At which share of Ta replaced by Nb does Ta2O5 (Pbam) attain a formation energy of -2.7780 eV/atom within 0.0070 eV/atom? I address this question with PBE in Quantum ESPRESSO 7.5. The settings available to me were 0, 25, 50, 75 and 100 %, and I have no results in between.

I start at 100 % and obtain -2.6335 eV/atom. My first result, obtained at one limit of the settings, exceeded the target. With only one direction left to explore, I ran 75 % next and obtained -2.6692 eV/atom. Since the previous step went the right way but not far enough, the next run is at 25 %. The result is -2.7422 eV/atom. Following a straight line through the last two runs, the target should lie near 0 %. The nearest available setting, 0 %, gives -2.7796 eV/atom. This matches the target of -2.7780 eV/atom within the tolerance, so I stopped the search after four runs.